**Setting the band gap of Mg2ZnSnO4 (I4mm) by pressure**

For Mg2ZnSnO4 (I4mm), the pressure is sought that brings the band gap to 1.73 eV, within 0.01 eV, using PBE calculations in FLEUR. Structures come from a prior relaxation with PBEsol. No setting other than 0, 2, 4 and 6 GPa can be run.

At 0 GPa, the first run yields 1.67 eV. The opening run, at an extreme setting, gave too low a value. That leaves settings on a single side. Next is 2 GPa, with a result of 1.73 eV. That result meets the target of 1.73 eV within the tolerance. The search stops after two runs.